The pressure at which Cd5SeS4 (R3m) has a density of 5.202 g/cm³ (tolerance 0.020 g/cm³) is determined from a series of MACE-MPA-0 calculations with MACE. Calculations are available only at 0, 2, 4 and 6 GPa.

An initial calculation at 4 GPa gives 5.065 g/cm³. The result is too low. The next setting, 6 GPa, was taken on the side indicated by the fact that pressure raises the density. It gave 5.211 g/cm³. This satisfies the tolerance for the target value 5.202 g/cm³, and the search ends after two runs. Interpolation between the runs puts the exact value of 5.202 g/cm³ at about 5.88 GPa.